# Searching among crystals that contain lead for a target effective electron mass

Which of 13 crystals that contain lead has an effective electron mass of 0.276 mₑ, to within 0.020 mₑ? To answer this, the effective electron mass is calculated with GLLB-SC in GPAW for one candidate at a time. Relaxation of the crystal structures was carried out in advance with PBEsol.

The candidates, together with their minimum direct gaps from earlier calculations, are listed below.

| candidate | minimum direct gap (eV) |
|---|---|
| Pb6Te3Se2S (P3m1) | 1.639 |
| MgHg2PbS4 (P3m1) | 1.403 |
| CdPbS2 (P-4m2) | 2.535 |
| PbF2 (fluorite) | 7.334 |
| TlPbI2Br (P2_1/m) | 3.172 |
| ZnPbSe2 (P3m1) | 2.146 |
| HgPbSe2 (P3m1) | 1.225 |
| CdGePbTe4 (I-4) | 1.201 |
| CdPb5Te6 (C2/m) | 1.331 |
| CdGePbSe4 (I-4) | 2.681 |
| Zn2Pb2Te2SeS (P3m1) | 2.068 |
| Si5PbN8 (F-43m) | 3.646 |
| Nb2PbO6 (R3) | 4.784 |

In earlier results for crystals that contain lead, the minimum direct gap and the effective electron mass mostly rise together, those with a larger minimum direct gap having a larger effective electron mass. This serves as a guide to the choice. The first calculation, for HgPbSe2, gives an effective electron mass of 0.172 mₑ. The result lies below the target. A candidate with a larger minimum direct gap is therefore selected, namely CdPb5Te6, at 1.331 eV, and its calculation yields 0.186 mₑ. To raise the result, the search moves to a larger minimum direct gap, selecting MgHg2PbS4 (1.403 eV). The value obtained is 0.196 mₑ. This result is too low, so a crystal with a larger minimum direct gap is taken next: Pb6Te3Se2S, with a minimum direct gap of 1.639 eV. It gives 0.377 mₑ. The search concluded without a result after four runs. Taken together with the guiding criterion, the computed values indicate a minimum direct gap between 1.403 eV and 1.639 eV for the sought crystal, but no untried candidate lies within that range. Of the crystals studied, MgHg2PbS4 came nearest, with 0.196 mₑ.